# Search over strain along [010] under uniaxial stress for a target band gap of Pb3TeSe2 (Immm)

At which strain along [010] under uniaxial stress does the band gap of Pb3TeSe2 (Immm) come to 0.367 eV, to within 0.006 eV? Calculations with LDA in GPAW 26.7.0 with local orbitals are used to find out. The calculations were performed on structures previously relaxed with PBE. Settings other than -2.4, -1.6, -0.8 and 0 % cannot be run.

The first run, at 0 %, gives 0.401 eV. The first run used a setting at one end of the range, and its result was too high. Only settings on one side of it remain, so -0.8 % is run next. It gives 0.366 eV. This is within the tolerance, and the search ends.